The question is which of 11 films that contain mercury reaches an ionisation energy of 6.053 eV, with a tolerance of 0.030 eV. Candidates are calculated individually with PBE in the unnamed plane-wave code. The mean nearest-neighbour distance of each candidate is known from earlier calculations and is listed below.

| candidate | crystal structure | film | mean nearest-neighbour distance (Å) |
|---|---|---|---|
| Zn2Hg2TeSe2S(11-20) | R3m | 4.3 Å | 2.45 |
| Cd2Hg3Te3Se2(010) | Cm | 6.9 Å | 2.71 |
| MgCd3HgTe5(100) | Imm2 | 7.0 Å | 2.81 |
| MgZn3CdHgO6(10-10) | – | 10 Å, Hg at the surface | 1.97 |
| Hg5Te3Se2(11-20) | R3m | 9.2 Å | 2.71 |
| CdHgS2(11-20) | R3m | 4.2 Å | 2.48 |
| ZnHg2TeS2(100) | Imm2 | 6.4 Å | 2.45 |
| ZnHg4S5(11-20) | R3m | 6.2 Å | 2.45 |
| CdHgTeSe(11-20) | P3m1 | 11.4 Å | 2.71 |
| HgSnCO(11-20) | R3m | 14.5 Å | 2.07 |
| Mg3HgSeS3(11-20) | P3m1 | 8.3 Å | 2.44 |

The candidates are films that contain mercury. For such films that contain mercury, earlier results link a larger mean nearest-neighbour distance with a lower ionisation energy in most cases. The choice relies on this link.

The search starts with ZnHg2TeS2(100), which gives 5.578 eV. The result is too low, so the next candidate has a smaller mean nearest-neighbour distance: HgSnCO(11-20), at 2.07 Å. It gives 5.303 eV. The result for HgSnCO(11-20) moved away from the target, against the rule of thumb, so mean nearest-neighbour distance alone does not decide the outcome. The search continues. Since the value is below the target, a crystal with a smaller mean nearest-neighbour distance is chosen next. This is MgZn3CdHgO6(10-10) (1.97 Å), which gives 6.025 eV. This crystal meets the target, which ends the search.